The question is which of 12 crystals that contain arsenic has a density of 3.18 g/cm³, within 0.10 g/cm³. The density is calculated with PBEsol in GPAW, one candidate at a time.

The table gives the known mean atomic mass of each candidate.

```
candidate	structure	mean atomic mass (u)
CaAgAs	P6_3/mmc	74.3
NaBeAs	P6_3/mmc	35.6
In4Sb2AsP	P3m1	101.1
CaYAsS	P4/mmm	59.0
MoAs2	Pa-3	81.9
LiRh2As	Heusler	71.9
GaAl3As4	P-43m	56.3
KAs4ClO6	P6/mmm	39.2
Cd2Ge2AsP3	C2	67.2
LiMg4As3	P-6m2	41.1
Al3GaIn4As8	I-4m2	75.6
Ga3AlAs4	Cm	67.0
```

Among crystals that contain arsenic, a higher mean atomic mass has mostly gone with a higher density in earlier results. That guided the choice here.

The first candidate is Cd2Ge2AsP3, with a density of 4.89 g/cm³. The value is too high, so a lower mean atomic mass is needed. LiMg4As3, at 41.1 u, gives 3.21 g/cm³. So this crystal is the one that was wanted, and no further candidates need to be checked.